Locating a required minimum direct gap among crystals that contain indium

Exercise: which of 13 crystals that contain indium has a minimum direct gap of 1.910 eV, within 0.100 eV? The minimum direct gap is calculated with SCAN in VASP, one candidate at a time. The structures had been relaxed beforehand with a different method, PBEsol.

The table below lists the mean atomic mass of each candidate, known in advance.

| candidate | structure | mean atomic mass (u) |
|---|---|---|
| MgZnIn4O8 | F-43m | 48.4 |
| GaIn2P3 | P3m1 | 65.4 |
| Sc2GaInO6 | P-6m2 | 37.0 |
| GaInAsP | Cm | 72.6 |
| ZnAlInO4 | R3m | 38.7 |
| In4As3P | P-43m | 89.4 |
| AlInAsP | P3m1 | 61.9 |
| Al2Ga2InP5 | Imm2 | 46.3 |
| GaInBi2O6 | P-6m2 | 69.8 |
| YGa2InO6 | P-3m1 | 43.9 |
| AlInO3 | R32 | 38.0 |
| Al3In2As2P3 | R3m | 55.3 |
| GaIn3N4 | Cm | 58.8 |

Guide: in earlier results for crystals that contain indium, the minimum direct gap is mostly smaller where the mean atomic mass is higher.

The first candidate is AlInO3, with a minimum direct gap of 3.441 eV.

Too high, so the next pick has a higher mean atomic mass: AlInAsP, 61.9 u, giving 1.253 eV.

A straight line through the last two results puts the target at a mean atomic mass of about 54.7 u. Of the crystals left, Al3In2As2P3 comes nearest (55.3 u), and it gives 1.922 eV.

This is the crystal sought, found after three runs.